At which biaxial strain in the (0001) plane does the strain normal to the plane of Al4Te2SeS (P3m1) attain 1.5 %, within a tolerance of 0.2 %? This question is addressed by CHGNet 0.3.0+D3(BJ) calculations in the chgnet package. The set of settings at which runs were possible comprises -3, -1.5, +1.5 and +3 % and no others.

A first calculation is made at +1.5 %, giving -1.2 %. The current value is too low. As a crystal that is stretched in a plane usually gets thinner across it, the appropriate next setting is -3 %, for which the calculation returned 1.9 %. As the target falls between the values at -3 % and +1.5 %, the next calculation is performed at -1.5 %, returning 1.0 %. Although -3 % and -1.5 % are neighbouring settings whose results enclose the target of 1.5 %, both remain outside the tolerance. The search therefore ends without a match. The closest result, 1.9 %, belongs to -3 %, and interpolation suggests that the target would be reached at about -2.3 %.